This section describes a search among 13 crystals of three elements for one whose minimum optical phonon frequency equals 110.56 cm⁻¹, within 3.00 cm⁻¹. Each candidate is calculated individually with PBE+D3(BJ) in SIESTA. The table below lists the previously calculated bulk modulus for each of the candidates.

| candidate | structure | bulk modulus (GPa) |
|---|---|---|
| BiSbSe3 | R3m | 46.1 |
| ZnHgS2 | P3m1 | 64.2 |
| Mg3GeO4 | Cmmm | 140.1 |
| Rb3BrCl2 | P-6m2 | 16.0 |
| Na6BiSb | P-6m2 | 20.9 |
| ZnSn3O4 | Pmm2 | 24.4 |
| MgGeN2 | R3m | 125.1 |
| CaZn3O4 | P-43m | 106.3 |
| Na6BiAs | P-6m2 | 21.6 |
| Mg3HgO4 | Cmmm | 145.2 |
| Mg3Ag2Se4 | P-43m | 48.6 |
| Al2SbAs | P3m1 | 61.6 |
| Al2AsP | R3m | 78.2 |

In earlier results for crystals of three elements, those with a higher bulk modulus have mostly shown a higher minimum optical phonon frequency. The search makes use of this relation when selecting candidates.

The first candidate is Al2SbAs, whose minimum optical phonon frequency comes out as 53.65 cm⁻¹.

This is too low, so a crystal with a higher bulk modulus is chosen next: Mg3GeO4, with a bulk modulus of 140.1 GPa. It gives 67.41 cm⁻¹.

Since the result falls short of the target, the next candidate should have a higher bulk modulus. Mg3HgO4, at 145.2 GPa, is selected and yields 110.99 cm⁻¹.

This is the crystal that was sought, and the search concludes here.